The task is to bring the minimum direct gap of SiGe (wurtzite) to 1.282 eV, within 0.020 eV, by changing the biaxial strain in the (0001) plane. Each run is a GLLB-SC calculation in GPAW 26.7.0. Before these calculations, all structures had been relaxed with r2SCAN. We can only run the calculation at -2.4, -1.6, -0.8 and 0 %. No other settings are available.

The first run, at 0 %, gives 0.906 eV.

The first run used the setting at one end of the range, and its result was too low. Only settings on one side remain. The next run uses -1.6 % and gives 1.157 eV.

By a straight line through the last two runs, the target lies near -2.40 %. The nearest setting is -2.4 %. It yields 1.272 eV.

This meets the target. The search is over after three runs.